The question was at which biaxial strain in the (001) plane the minimum optical phonon frequency of YNiSb (half-Heusler) comes to 144.13 cm⁻¹, within 1.00 cm⁻¹. We answered it with PBEsol calculations in VASP 6.6.1. Runs can be performed at 0, +1.2, +2.4 and +3.6 %, and at no other setting.

The first run, at 0 %, gave 173.01 cm⁻¹. The search began at an extreme setting. That run gave a value above the target. All remaining candidates therefore lie on one side. The next run, at +2.4 %, gives 154.78 cm⁻¹.

A linear estimate from the last two runs places the target near +3.8 %. We used the nearest available setting, +3.6 %, and obtained 144.59 cm⁻¹. This meets the tolerance. In total, the search required three runs.